Worked exercise: searching crystals that contain indium for a given effective electron mass

The task is to find, among 11 crystals that contain indium, one whose effective electron mass is 0.476 mₑ to within 0.020 mₑ. Each candidate is calculated in turn with PBEsol in VASP. For each candidate, the band gap is available from earlier calculations, as listed here.

```
candidate	structure	band gap (eV)
AlGa9In2N12	Cm	1.51
Al5Ga3In4As6P6	P1	0.63
GaIn4P5	R3m	0.47
Al2In3As5	I-4m2	0.34
K3NaIn4Te8	P422	0.79
NaIn2AgSe4	Pc	0.37
InAg6AuS4	R-3	0.53
RbKLiInCl6	F-43m	2.93
Al3Ga5In2N10	Pm	0.75
AlInCu2O4	Imm2	0.99
LiInTe2	I-42d	1.46
```

Earlier calculations on crystals that contain indium show that the effective electron mass mostly increases with the band gap. This rule, which we apply only to crystals that contain indium, guides the choice.

1. We start with GaIn4P5. The calculation gives 0.061 mₑ.
2. We are below the target, so we move to AlGa9In2N12, with a larger band gap of 1.51 eV. Its result is 0.153 mₑ.
3. The value falls short, which points to a crystal with a larger band gap. For RbKLiInCl6 (band gap 2.93 eV) the calculation yields 0.487 mₑ.

This is the crystal we were looking for, so the search ends after three runs.